The task is to bring the mean nearest-neighbour distance of HfO2 (P4_2/nmc) to 2.072 Å, within 0.002 Å, by changing the biaxial strain in the (001) plane. Each run is a PBE calculation in VASP. The choice is limited to -2, -1, 0, +1 and +2 %. A run at a setting in between is not possible.

We begin with −1 % and obtain 2.054 Å.

So far the result is too low. Because stretching a crystal usually moves its atoms apart, the next setting is +1 %. It gives 2.073 Å. This is close enough to 2.072 Å. The search ends after two runs.